Which of 14 crystals that contain thulium reaches a maximum atomic spin moment of 1.698 μB, to within 0.020 μB? Candidates are calculated in turn with PBEsol in VASP. The table below lists the mean nearest-neighbour distance of every candidate, taken from earlier calculations.

```
candidate	mean nearest-neighbour distance (Å)
TmCo3Ag2 (P6/mmm)	2.59
TmInFe2 (Heusler)	2.77
TmSb (rock salt)	3.06
TmNiBi (half-Heusler)	2.77
TmInAg2 (Heusler)	2.98
TmP (rock salt)	2.77
TmZn (CsCl type)	3.03
TmInAu2 (Heusler)	2.98
CsTmS2 (R-3m)	2.90
TmMg3 (Cu3Au type)	3.30
TmN (rock salt)	2.38
TmNiAs (half-Heusler)	2.59
TmAs (rock salt)	2.86
TmNiP (half-Heusler)	2.53
```

The choice is guided by earlier results for crystals that contain thulium: in these, a larger mean nearest-neighbour distance mostly comes with a smaller maximum atomic spin moment. The search opens with TmZn, at 1.294 μB. The next candidate, TmCo3Ag2, has a smaller mean nearest-neighbour distance of 2.59 Å, chosen because the last result was too low. Its result is 1.565 μB. The value is too low, which points to a smaller mean nearest-neighbour distance. The next candidate, TmN at 2.38 Å, gives 1.708 μB. This is the crystal sought, and the search ends.